Looking through crystals that contain zinc for a given effective electron mass

The question is which of 13 crystals that contain zinc has an effective electron mass of 0.580 mₑ, within 0.020 mₑ. I calculated the effective electron mass for one candidate at a time, with PBE in Quantum ESPRESSO 7.5. I looked up the band gap for each candidate in earlier calculations. The table below lists them.

```json
[
  {"candidate": "Mg2ZnHgTe4", "structure": "R3m", "band gap (eV)": 0.566},
  {"candidate": "Zn4GaInO7", "structure": "P6_3/mmc", "band gap (eV)": 0.972},
  {"candidate": "MgZnF4", "structure": "Cmmm", "band gap (eV)": 4.850},
  {"candidate": "ZnCO3", "structure": "R-3c", "band gap (eV)": 3.597},
  {"candidate": "MgZn2HgSe4", "structure": "Pmm2", "band gap (eV)": 0.625},
  {"candidate": "ZnAl4CdO8", "structure": "F-43m", "band gap (eV)": 3.106},
  {"candidate": "MgZnPbS3", "structure": "Imm2", "band gap (eV)": 0.702},
  {"candidate": "Zn3Cd3Te2Se2S2", "structure": "Pm", "band gap (eV)": 0.489},
  {"candidate": "MgZn3O4", "structure": "P3m1", "band gap (eV)": 1.178},
  {"candidate": "MgZn4O5", "structure": "R-3m", "band gap (eV)": 1.271},
  {"candidate": "Zn2In2O5", "structure": "P6_3/mmc", "band gap (eV)": 0.743},
  {"candidate": "Li6ZnO4", "structure": "P4_2/nmc", "band gap (eV)": 3.634},
  {"candidate": "Zn7Se5S2", "structure": "R3m", "band gap (eV)": 1.184}
]
```

Among crystals that contain zinc, a larger band gap mostly goes with a larger effective electron mass. That is what earlier results show. It guided my choice here. The search began with MgZn4O5. That gives 0.207 mₑ. Too low, so I picked Li6ZnO4, whose band gap is larger at 3.634 eV. Its result is 0.578 mₑ. That matches the target of 0.580 mₑ. The search ends with this crystal, after two runs.